The question is which biaxial strain in the (0001) plane brings the mean nearest-neighbour distance of SrCeO3 (P3m1) to 2.301 Å, within 0.001 Å. Runs with PBE in the unnamed plane-wave code are used to find it. Each calculation must use one of the settings -4.5, -3, -1.5 and 0 %. Settings outside this list are not available.

A first calculation is made at 0 %. It yields 2.307 Å. The last result was too high. The correction follows from the fact that stretching a crystal usually moves its atoms apart. The next run was made at −1.5 %. This gave 2.301 Å. The target was 2.301 Å, and this result lies within the tolerance. The search therefore ends.